HgCl (I4/mmm): vary biaxial strain in the (100) plane until the in-plane stress is 0.25 GPa (tolerance 0.05 GPa). Calculated with SevenNet-0+D3(BJ) using SevenNet 0.13.0. Runs are available only at -2, -1, +1 and +2 %.

First run at -2 % gives -0.49 GPa. Value so far is too low. Since more stretching needs more tensile stress, the next setting is +1 %, which gives 0.24 GPa. Result 0.24 GPa at +1 %, within tolerance. Search ends.